# Finding the biaxial strain in its plane for a target band gap in Ga4TeSeS2 (single layer)

We look for the biaxial strain in its plane at which Ga4TeSeS2 (single layer) has a band gap of 1.821 eV. A deviation of up to 0.005 eV is accepted. The calculations use r2SCAN in VASP. Runs can be carried out at 0, +1, +2 and +4 % and at no other settings.

The first run is at 0 %. It gives 1.832 eV. With the starting setting at the edge of what is available and its result above the target, the search can only proceed in one direction. It moves to +1 %, where the calculation returns 1.820 eV. This is within the tolerance of the target. The search stops here. If we interpolate between the runs, exactly 1.821 eV corresponds to about +0.92 %.